At which share of Al replaced by Ti does the lattice parameter c of Al2O3 (R-3c) reach 13.34 Å, to within 0.04 Å? Calculations with PBEsol in VASP are used to find out. Only the settings 0, 25, 50, 75 and 100 % are available for calculation.

We begin at 75 %, which gives 13.66 Å. The value is too high. A single run cannot tell us in which direction to move, so we try 100 % next, which gives 13.89 Å. A linear estimate from the last two runs puts the target at roughly 40 %. We therefore run at 50 %, the closest available setting, and obtain 13.33 Å. That is close enough to the target to count, and the search ends here.

Taken together, the runs form the table below, arranged in the order in which they were made.

```
share replaced (%)  c (Å)
75                  13.66
100                 13.89
50                  13.33
```